# Selection by formation energy among crystals of space group Cm that contain sulfur

Calculations with SevenNet-l3i5+D3(BJ) in SevenNet are used to identify, among 10 crystals of space group Cm that contain sulfur, a crystal with a formation energy of -0.260 eV/atom, within 0.030 eV/atom. Candidates are taken one at a time. The mean nearest-neighbour distance of each candidate, known from earlier calculations, is listed in the following table.

```
candidate    mean nearest-neighbour distance (Å)
In4TeSeS2                                 2.5920
Ga6TeSe2S3                                2.4359
Al6TeSe2S3                                2.4111
SnSeS                                     2.6316
Zn7HgSe2S6                                2.3606
BiSb3Te4S2                                2.9224
Mg8TeSeS6                                 2.4624
In6TeSe2S3                                2.6138
In4Te5S                                   2.6948
Mg3Cd3Se2S4                               2.6340
```

Earlier results for crystals of space group Cm that contain sulfur show that a larger mean nearest-neighbour distance mostly goes with a higher formation energy. This tendency guided the choice of candidates.

1. The first calculation, for Zn7HgSe2S6, yields a formation energy of -0.722 eV/atom.
2. The result lies below the target, so In4TeSeS2, whose mean nearest-neighbour distance is larger at 2.5920 Å, is calculated next. It yields -0.487 eV/atom.
3. This result is too low, so a crystal with a larger mean nearest-neighbour distance is taken next: In4Te5S, with 2.6948 Å. It gives -0.315 eV/atom.
4. The value falls short of the target. The next candidate therefore has a larger mean nearest-neighbour distance: BiSb3Te4S2, at 2.9224 Å, which gives -0.258 eV/atom.

This crystal is therefore the one sought.